### Ni4SiGe3 (Pm): matching a target density by adjusting the biaxial strain in the (001) plane

Using VASP 6.6.1 with PBE, we search for the biaxial strain in the (001) plane at which Ni4SiGe3 (Pm) has a density of 7.463 g/cm³, to within 0.010 g/cm³. Runs can be done at -1, 0, +1 and +2 %, but not at any setting in between or beyond.

At +1 %, the first result is 7.398 g/cm³.

Physics helps here: stretching a crystal usually lowers its density. As the current value is too low, we move to −1 %. The result is 7.535 g/cm³.

From a straight line through the two latest results, the target should be reached at about +0.1 %. Running at 0 %, the nearest option, gives 7.466 g/cm³.

This result is close enough, so no further runs are needed.